The Debye temperature of crystals that contain tungsten: a targeted screening

This search looks among 12 crystals that contain tungsten for one whose Debye temperature is 435.79 K within 5.00 K, calculating candidates one by one with EAM in LAMMPS.

The table below gives the volume per atom of each candidate, taken from earlier calculations.

```
candidate  structure  volume per atom (Å³)
Ta5Pt2W        P-4m2                17.779
WMo3          P4/mmm                15.755
AlW7            P2/m                16.179
TaW3Mo          Fmm2                16.172
TaW7            Cmmm                16.069
Ta3WMo2         Amm2                16.723
Ta2WMo          Immm                16.743
TaW7           Im-3m                16.054
TaW2Mo          P4mm                16.268
TiTaW2          Cmm2                16.760
ZrTiW12         Cmmm                16.272
Fe7W           Im-3m                12.089
```

Earlier results for crystals that contain tungsten show that those with a larger volume per atom mostly have a lower Debye temperature, and this guided the choice of candidates.

For the first candidate, Ta5Pt2W, the calculation gives 247.01 K. With the result too low, the search moves to WMo3, whose volume per atom of 15.755 Å³ is smaller, and obtains 432.44 K. That places it within the tolerance, and the search concludes after two runs.